## LiAuO (Fddd): the pressure required for a specified mean nearest-neighbour distance

The aim was to find the pressure at which the mean nearest-neighbour distance of LiAuO (Fddd) reached 1.941 Å within 0.003 Å. This was determined from PBE calculations in the unnamed plane-wave code. The grid of settings comprised 0, 5, 10, 15 and 20 GPa only.

Starting at 15 GPa, we obtained 1.954 Å.

The value obtained so far was too high. Since pressure usually brings the atoms closer together, the next run used 20 GPa, which gave 1.942 Å.

This lay close enough to the target of 1.941 Å, and the search stopped after two runs.